Among 11 crystals of space group P6_3mc that contain selenium, one with a density of 5.047 g/cm³ within 0.200 g/cm³ is searched for. Each candidate is calculated in turn with PBE+D3(BJ) using the unnamed plane-wave code. The mean atomic mass, already known for each candidate, is listed below.

| candidate | mean atomic mass (u) |
|---|---|
| ZrSeS | 67.42 |
| GaSe | 74.35 |
| Hg3AsSe3SI | 119.17 |
| ReSeS | 99.08 |
| NbSeS | 67.98 |
| WSeS | 98.29 |
| MoSeS | 68.99 |
| GaInSe2 | 85.62 |
| SnSeS | 76.58 |
| WTeSe | 130.14 |
| HfSeS | 96.51 |

The choice is guided by a trend seen in earlier results for crystals of space group P6_3mc that contain selenium: the mean atomic mass and the density mostly rise together.

1. The search starts with ReSeS, for which 9.207 g/cm³ is obtained.
2. This is too high, so a crystal with a lower mean atomic mass is taken next: ZrSeS, with 67.42 u. It gives 4.879 g/cm³.

The crystal sought is thus identified after two runs.